**Locating a crystal with a specified minimum direct gap among crystals that contain bismuth**

The aim is to find, among 9 crystals that contain bismuth, one with a minimum direct gap of 0.70 eV within 0.10 eV. Candidates are calculated one by one using PBEsol in VASP 6.6.1. Values of volume per atom from earlier calculations are available for all candidates:

```
candidate	volume per atom (Å³)
BiPO4 (I4_1/amd)	13.051
Bi2SeO2 (I4/mmm)	18.235
CaTa2Bi2O9 (I4/mmm)	13.195
Bi2Se2O (P4/nmm)	23.635
GaInBi2S6 (P-6m2)	24.327
TiZnBi2O6 (R3)	12.565
Ca3BiN (Pm-3m)	22.811
TlBiS2 (R-3m)	26.139
RbBiO2 (R-3m)	18.299
```

Among crystals that contain bismuth, a larger volume per atom has mostly gone with a smaller minimum direct gap in earlier results. The search uses this to decide which candidate to try.

The calculation for BiPO4, the first candidate, yields a minimum direct gap of 4.62 eV. As the value exceeds the target, a crystal with a larger volume per atom is chosen next. This is TlBiS2, at 26.139 Å³, and the result is 0.17 eV. From the last two results, a linear estimate places the target at about 24.580 Å³ in volume per atom. Among those left, GaInBi2S6 is nearest, with 24.327 Å³, and returns 0.75 eV. As this falls within the tolerance, the search ends with this crystal after three runs.